### Strain along [0001] under uniaxial stress as a handle on the minimum optical phonon frequency of B2PN (P3m1)

Here's a search for the strain along [0001] under uniaxial stress at which B2PN (P3m1) has a minimum optical phonon frequency of 275.4 cm⁻¹ (tolerance 0.6 cm⁻¹). All runs are PBEsol, done in the unnamed plane-wave code. The calculations can only be done at 0, +1, +2 and +3 %. Any answer has to come from that set.

The first setting tried is 0 %, which gives 266.4 cm⁻¹. Since the first run used an extreme setting and its value was too low, the search can only move one way from there. The next run, with +2 %, gave 275.6 cm⁻¹. So the answer is +2 %, where the value comes out at 275.6 cm⁻¹ (275.4 cm⁻¹ wanted), after two runs. For exactly 275.4 cm⁻¹, interpolation between runs gives a setting of about +1.96 %.